## The substitution energy of potassium-doped crystals: a screening for a specified value

Calculations with r2SCAN in the unnamed code are used to find which of 9 potassium-doped crystals has a substitution energy of 5.9 eV to within 0.2 eV, treating one candidate at a time.

For each candidate, the distance to the site's neighbours has already been calculated. The values are as follows.

| candidate | crystal structure | defect | mean distance to neighbours (Å) |
|---|---|---|---|
| BaSi2 | P6/mmm | K-doped, cell of 36 atoms | 3.5179 |
| CsAgF3 | I4/mcm | K-doped, cell of 30 atoms | 3.0575 |
| NaLuS2 | R-3m | K-doped, cell of 28 atoms | 2.9881 |
| Ca5P8 | C2/m | K-doped, cell of 26 atoms | 3.1825 |
| SrSc2O4 | Cmcm | K-doped, cell of 42 atoms | 2.6133 |
| BaGa6Ir | P4/mmm | K-doped, cell of 32 atoms | 3.4483 |
| BaPd2As2 | I4/mmm | K-doped, cell of 25 atoms | 3.5146 |
| SrO2 | Cmcm | K-doped, cell of 36 atoms | 2.6624 |
| SrWO4 | I4_1/a | K-doped, cell of 24 atoms | 2.7021 |

Earlier results for potassium-doped crystals show that those with a larger distance to the site's neighbours mostly have a lower substitution energy. This guides the choice of candidates.

The search starts with K-doped BaPd2As2, for which the calculation gives 1.8 eV.

This is below the target, so a crystal with a smaller distance to the site's neighbours is taken next. The choice is K-doped SrWO4, whose distance to the site's neighbours is 2.7021 Å, and it gives 5.9 eV.

The crystal thus meets the target of 5.9 eV, and the search concludes.